# BaZrO2 (R3m): matching a target volume per atom by varying the strain along [0001] under uniaxial stress

The task was to set the strain along [0001] under uniaxial stress so that BaZrO2 (R3m) had a volume per atom of 19.719 Å³, within 0.020 Å³. Calculations with PET-MAD-S 1.6 in UPET answered it. The available settings were -3, -2, -1 and 0 %. No others could be used.

The first run was at -1 %. It gave 19.952 Å³.
We had a value that was too high. The physics was clear: stretching a crystal usually gives it more volume. So -2 % came next. Its result was 19.835 Å³.
From the last two runs, a straight line gave about -3.0 %. We took -3 %, the closest available. It gave 19.724 Å³.
The run at -3 % gave 19.724 Å³ and met the target. We stopped after three runs.